The task is to locate the share of Ge replaced by C for which the mean nearest-neighbour distance of Si3Ge2Sn (Cm) equals 2.1407 Å, with a tolerance of 0.0200 Å. All runs use PBE in VASP 6.6.1. Calculations are available only at 0, 25, 50, 75 and 100 %, so the question can be answered only for these settings.

At 0 %, the initial calculation yields 2.4450 Å. Because the opening run at the extreme end of the range already produced a value above the target, the search could move in one direction only. At 25 % the result was 2.2994 Å. The last two runs, joined by a straight line, point to roughly 52 %. Since 50 % is the nearest setting available, it is calculated next and gives 2.1443 Å. With this value inside the tolerance, no further runs are needed.